# Choosing the share of Te replaced by Se that gives Te (P3_221) a target mean nearest-neighbour distance

The share of Te replaced by Se is varied until the mean nearest-neighbour distance of Te (P3_221) lies within 0.020 Å of 2.805 Å. The mean nearest-neighbour distance is obtained with PBEsol in VASP 6.6.1. Only the settings 0, 16.7, 66.7, 83.3 and 100 % are available for calculation.

Starting at 100 %, the result is 2.442 Å. At the starting setting, which lies at one end of the range, the value came out too low. All remaining candidates lie on one side of this setting. Of these, 83.3 % was run next. Its result is 2.488 Å. The last step went the right way but not far enough. The next run, further on at 66.7 %, gives 2.560 Å. Drawing a straight line through the last two runs gives about 10 %. At 16.7 %, the nearest available setting, the result is 2.801 Å. The deviation from 2.805 Å is within the tolerance. In total, the search took four runs.